### Selecting among crystals that contain iodine by density

Target: a density of 4.47 g/cm³, within 0.20 g/cm³, among 12 crystals that contain iodine. Each candidate is calculated with PBE+D3 in CP2K 2026.2, one after the other. Each candidate's mean atomic mass is available in advance and appears in the table below.

| candidate | structure | mean atomic mass (u) |
|---|---|---|
| CdHgI4 | P-4m2 | 136.8 |
| Na3HI2 | P4/mmm | 54.0 |
| Cs3HI2 | P4/mmm | 108.9 |
| Li4PbSe2I2 | P4/mmm | 71.9 |
| K3HI2 | P4/mmm | 62.0 |
| Rb3HI2 | P4/mmm | 85.2 |
| AuI | P4_2/ncm | 161.9 |
| Cs2NaBiI6 | P4/mmm | 125.9 |
| LiI | rock salt | 66.9 |
| AgI | P4/nmm | 117.4 |
| Bi4PIO4 | C2/m | 105.8 |
| Zn2As3I | C2/c | 80.4 |

The choice of candidate follows a trend from earlier results for crystals that contain iodine: where the mean atomic mass is higher, the density is mostly higher as well. First calculated is Zn2As3I. Its density comes out as 5.63 g/cm³. Too high. The next candidate, K3HI2, has a lower mean atomic mass of 62.0 u and gives 2.40 g/cm³. A straight line through the last two results puts the target at a mean atomic mass of about 73.8 u. Of the remaining candidates, Li4PbSe2I2 comes nearest, at 71.9 u, and gives 4.36 g/cm³. The result for Li4PbSe2I2, 4.36 g/cm³, lies within the tolerance, and the search stops after three runs.